Question: at which biaxial strain in its plane does the minimum direct gap of MoTe2 (single layer) reach 1.17 eV, within 0.01 eV? Answered by calculations with PBE in GPAW 26.7.0. Available settings for the runs: -1, -0.5, 0, +0.5 and +1 %. No other values can be run.

First run at 0 %: 1.08 eV.

Below target. To find the direction, a second run at −1 %: 1.17 eV.

The target was 1.17 eV, and this result is within tolerance. Done.